The effective hole mass of crystals of space group P-3m1 and the search for a match

The search covers 10 crystals of space group P-3m1. The goal is an effective hole mass of 0.56 mₑ, within 0.05 mₑ. One by one, candidates get a PBEsol calculation in VASP 6.6.1. Earlier calculations supply one number per candidate: its band gap. The table gives these numbers.

| candidate | band gap (eV) |
|---|---|
| SrAg2Te2 | 0.811 |
| Sr2HfSnS6 | 0.532 |
| Ce2HfO6 | 1.708 |
| Sr2TiGeO6 | 2.398 |
| YbLaAl2O6 | 3.423 |
| YbGdAl2O6 | 3.219 |
| Li2SnO2 | 0.759 |
| HfTi2O6 | 1.494 |
| Gd2O3 | 2.998 |
| Mg3Se2S | 1.856 |

The choice follows a trend seen in earlier results for crystals of space group P-3m1. In these crystals, the effective hole mass mostly rises with the band gap. A larger band gap usually means a larger effective hole mass. The first candidate is HfTi2O6. Its effective hole mass comes out at 0.64 mₑ. That is too high. So the next crystal should have a smaller band gap. We pick Li2SnO2, with 0.759 eV. It gives 0.92 mₑ. The rule of thumb fails for Li2SnO2. Its result lies further off. Clearly the band gap is not the only factor, so the search goes on. To bring the value down, we need a smaller band gap. Sr2HfSnS6 has 0.532 eV and gives 0.59 mₑ. That is close enough to 0.56 mₑ. The search among the crystals ends here.